Which of these 10 crystals that contain indium has a volume per atom of 12.463 Å³, within 0.500 Å³? To answer that, the candidates were calculated one at a time with SCAN in VASP.

For each candidate, the mean atomic mass is already known, as listed below.

| candidate | structure | mean atomic mass (u) |
|---|---|---|
| Al3InO6 | R3 | 29 |
| InN | wurtzite | 64 |
| Ti4InGeC2 | P-6m2 | 50 |
| InGe | CsCl type | 94 |
| ScInO3 | Pna2_1 | 42 |
| Ti2InFe4As | R-3m | 64 |
| GaIn3As3P | Pm | 84 |
| YSc3InN5 | Imm2 | 41 |
| AlGa2In3N6 | P31m | 50 |
| AlIn2P3 | I-4m2 | 58 |

A helpful pattern from earlier work on crystals that contain indium is that those with a higher mean atomic mass mostly have a larger volume per atom. We can use that to decide which candidate to try. The first candidate is Al3InO6, and its volume per atom comes out at 9.377 Å³. Since the value falls short, the next candidate is YSc3InN5, whose mean atomic mass of 41 u is higher. The result is 12.303 Å³. This crystal is the answer, since its result is within the tolerance of the target.